Among 10 crystals of space group P3m1, one with an elastic constant C33 of 326 GPa, within 20 GPa, is wanted. The calculations are done with SevenNet-l3i5 in SevenNet, candidate by candidate. For each candidate we already have the volume per atom from previous calculations:

```
candidate    volume per atom (Å³)
MnCoMo2Ge2                 13.773
Ga2CO                      12.820
TiAl2W3C2                  13.521
TiTaN2                     12.682
ZrTaNb2N4                  11.154
HfTi4CrN6                   9.810
Ta2NbWP4                   15.672
AlGa3In2Sb6                32.221
HfSi2C3                    12.888
Mg2Zn2SeS3                 22.563
```

For crystals of space group P3m1, a larger volume per atom has mostly gone together with a lower elastic constant C33 in earlier results, and this helps us decide which candidate to try. The first candidate is HfSi2C3, with an elastic constant C33 of 269 GPa. The value falls short of the target, so we go to a smaller volume per atom. For HfTi4CrN6 (volume per atom 9.810 Å³), the result is 314 GPa. Since this is close enough to 326 GPa, we have found the crystal and stop here after two runs.